This exercise finds the strain along [001] under uniaxial stress giving AlRu (CsCl type) a density of 8.14 g/cm³, within 0.01 g/cm³. All runs are PBEsol calculations in GPAW. Only the settings -3.6, -2.4, -1.2 and 0 % are available for runs.

We start at 0 % and obtain 8.04 g/cm³. So far the result is too low. We know that stretching a crystal usually lowers its density. This points to −2.4 % as the next setting, which gives 8.11 g/cm³.

From the last two runs, a linear estimate gives roughly −3.4 %. The nearest setting is −3.6 %, with a result of 8.14 g/cm³. The deviation from the target of 8.14 g/cm³ is within the tolerance, so no further runs are needed.